Which pressure gives Sn (diamond) a density of 5.881 g/cm³? We accept any result within 0.030 g/cm³. To find out, we run GFN1-xTB calculations in tblite 0.8.0. Only the following settings can be chosen for a run: 0, 1.5, 3 and 6 GPa.

First we try 0 GPa. We obtain 5.725 g/cm³.

The current value is too low. Here the physics helps, since pressure raises the density. The next setting is therefore 1.5 GPa. It gives 5.867 g/cm³.

This result is within the tolerance. No more runs are needed.